### Choice of the biaxial strain in the (001) plane for a prescribed effective hole mass of ScAlGa2N4 (P-42m)

Objective: the biaxial strain in the (001) plane at which ScAlGa2N4 (P-42m) has an effective hole mass of 1.669 mₑ, to within 0.005 mₑ. Method: PBEsol as implemented in VASP 6.6.1. Calculations are available only at the following settings: -1, -0.5, 0, +0.5 and +1 %.

An initial run at 0 % gives 1.633 mₑ.

Too low. To determine the trend, a second run is made at +0.5 %, yielding 1.642 mₑ.

The change was in the right direction but insufficient. Continuing to +1 % gives 1.671 mₑ.

As this is within tolerance of the target value, no further runs are needed.

By interpolation, the setting for a value of exactly 1.669 mₑ is approximately +0.966 %.